Tuning the volume per atom of Zr2HfTiO8 (Amm2) by pressure

Search over pressure for Zr2HfTiO8 (Amm2). Target volume per atom: 11.0 Å³ within 0.1 Å³. Each run is a MACE-MPA-0 calculation in MACE 0.3.16. The available settings are 0, 4, 8, 12 and 16 GPa. No others can be run.

At 16 GPa, the first calculation gives 10.4 Å³. Current value: too low. Since pressure lowers the volume per atom, the search moves toward 8 GPa. The run at 8 GPa gives 10.8 Å³. A straight line through the last two runs reaches the target at about 4.0 GPa. The nearest available setting is 4 GPa. It gives 11.1 Å³. The target was 11.0 Å³. This result is within the tolerance. No further runs are needed.